Screening crystals that contain vanadium by density

The aim is to find, among 12 crystals that contain vanadium, a crystal whose density is 6.4 g/cm³ within 0.3 g/cm³. We use PBEsol in VASP and calculate one candidate at a time.

Each candidate's mean atomic mass is available in advance, as listed below.

```
candidate,structure,mean atomic mass (u)
Ti2VCN2,I4mm,31.1
VRuO4,P2_1/c,36.0
LiV4BiO12,P-1,34.0
Ta3VB4,Cm,79.6
HfV2B6,R-3m,38.4
VWCN,Pmm2,65.2
HfTi2V2N5,R-3m,44.6
ScVH2,Pmmm,24.5
TaVCu6Se8,P-4m2,77.8
CsVMo2O8,P-3m1,42.0
Ta2VC3,P-3m1,74.8
TaVS4,Cmmm,60.0
```

Among crystals that contain vanadium, a higher mean atomic mass has in earlier results mostly gone with a higher density, and we use this to pick the next candidate. Our first choice is VWCN, with a result of 11.5 g/cm³. This is too high, so we go to a crystal with a lower mean atomic mass: Ti2VCN2, whose mean atomic mass is 31.1 u. It gives 5.6 g/cm³. A linear estimate from the last two results places the target near a mean atomic mass of 35.7 u. The closest remaining candidate is VRuO4, with 36.0 u. It gives 6.6 g/cm³. The search ends here, since this crystal is the one sought.